At which biaxial strain in the (100) plane does the density of Cr3B4 (Immm) reach 5.94 g/cm³, within 0.02 g/cm³? You answer this with optB86b-vdW calculations in VASP. For this task, you pick your runs from 0, +1.5, +3 and +4.5 % and from nothing else.

The first run, at +3 %, gives 5.72 g/cm³. The current value is too low. From physics we know that stretching a crystal usually lowers its density, so +1.5 % is the sensible next choice. It yields 5.84 g/cm³. Drawing a straight line through the last two results puts the target near +0.2 %. The run at 0 %, the nearest setting, gives 5.95 g/cm³. That meets the target within the tolerance. The search ends here, after three runs.

The table below lists every run described above, in the order in which they were made.

```
strain (%),density (g/cm³)
3,5.72
1.5,5.84
0,5.95
```